For Ga3Pd7 (C2/m), the biaxial strain in the (001) plane is sought at which the density equals 11.025 g/cm³, with a tolerance of 0.010 g/cm³. The values are obtained from calculations with r2SCAN in the unnamed plane-wave code. Only the settings -3, -2, -1 and 0 % are accessible to calculation.

At 0 %, the first run produces a value of 10.813 g/cm³. The result so far is too low. The relation that stretching a crystal usually lowers its density determines the side on which the search continues, and the calculation at −1 % yields 10.897 g/cm³. Although the previous step moved toward the target, it fell short. The search continues further at −2 %, which yields 10.969 g/cm³. According to a linear estimate from the last two runs, the target lies at about −2.8 %. The calculation is carried out at −3 %, the nearest available setting, and produces 11.022 g/cm³. This agrees with the target within the tolerance, so no further calculation is required.